Finding the biaxial strain in the plane normal to [001] that gives ZrSe2 (CdI2 type) a target shortest interatomic distance

This section searches for the biaxial strain in the plane normal to [001] at which ZrSe2 (CdI2 type) has a shortest interatomic distance of 2.677 Å, within 0.001 Å. The runs use PBE+D3(BJ) in the unnamed plane-wave code. Results are available for -3.62, -1.66, -1.04, 0 and +0.28 %, and nowhere in between.

A first calculation at 0 % yields 2.684 Å.
It is known that stretching a crystal usually moves its atoms apart. With the current value too high, the next setting is −1.66 %, and it gives 2.673 Å.
The last two runs, joined by a straight line, point to about −1.06 %. The nearest setting available is −1.04 %, and it gives 2.677 Å.
Since this lies within the tolerance of the target, no further runs are needed.